Finding the strain along [0001] under uniaxial stress that gives GaInAs2 (R3m) a chosen mean nearest-neighbour distance

The question is which strain along [0001] under uniaxial stress brings the mean nearest-neighbour distance of GaInAs2 (R3m) to 2.507 Å, within 0.001 Å. Calculations with PBEsol in VASP 6.6.1 answer it. The set of possible settings is limited to 0, +0.5, +1 and +1.5 %.

At 0 %, the first result is 2.500 Å. The value so far is too low. It is known that stretching a crystal usually moves its atoms apart. This points to +0.5 %. The run there gave 2.503 Å. A straight line through the last two results points to roughly +1.17 %. The next run uses +1 %, the nearest setting. It yields 2.507 Å. The value falls inside the tolerance. The search took three runs in all.